We wish to determine the biaxial strain in its plane for which TiSnSe4 (single layer) has a mean nearest-neighbour distance of 2.6244 Å, allowing a tolerance of 0.0020 Å. Each trial is a calculation with PET-OMat-S, carried out in UPET. Calculations are available only at the following settings: 0, +1.2, +2.4 and +4.8 %.

A first calculation at 0 % gives a value of 2.6164 Å. We know from physics that stretching a crystal usually moves its atoms apart. With the present value too low, the appropriate next setting is +2.4 %, and the calculation there gives 2.6336 Å. A linear estimate from the last two results places the target near +1.1 %. We therefore run at +1.2 %, the nearest setting available, and obtain 2.6250 Å. The result therefore meets the target within the tolerance. In total, three runs were needed.